From 12 crystals that contain oxygen, find one with a maximum lasting d-shell moment of 0.79 μB, to within 0.10 μB. Candidates are calculated singly with PBEsol+DMFT in w2dynamics. All structures come from an earlier relaxation with PBEsol, a different method. The DMFT results are for the paramagnetic state at 600 K. The maximum instantaneous d-shell moment of each candidate is known from earlier calculations:

| candidate | structure | max. instantaneous moment of a d shell (μB) |
|---|---|---|
| CrSbO3 | R3c | 3.0 |
| NdCuO3 | cubic perovskite | 0.9 |
| Sr2FePbO6 | I4/m | 3.7 |
| ZnCuO2 | P4/mmm | 1.0 |
| Ba2NiPtO6 | P3m1 | 1.2 |
| CrBiO3 | R3c | 3.0 |
| Zn3CuO4 | Pm-3m | 1.0 |
| Mg2VO3 | C2/m | 3.0 |
| CdCo3O4 | Pm-3m | 2.9 |
| SrMnWO6 | P312 | 3.2 |
| LaMnPO | P4/nmm | 2.4 |
| Ba2LaRuO6 | R-3 | 2.7 |

Earlier results for crystals that contain oxygen show that those with a larger maximum instantaneous d-shell moment mostly have a larger maximum lasting d-shell moment. This guides the choice of the next candidate. First comes Sr2FePbO6. Its maximum lasting d-shell moment is 3.52 μB. The result lies above the target, so Ba2NiPtO6, whose maximum instantaneous d-shell moment is smaller at 1.2 μB, is tried. It gives 0.00 μB. To bring the value up, LaMnPO is taken next, since its maximum instantaneous d-shell moment is larger (2.4 μB). The result is 1.45 μB. Final answer: not found. The search aimed at 0.79 μB and was guided by a rule which, with the results in hand, puts the required maximum instantaneous d-shell moment between 1.2 μB and 2.4 μB. Every untried candidate lies outside this range. Over the three runs, the closest result was 1.45 μB, for LaMnPO.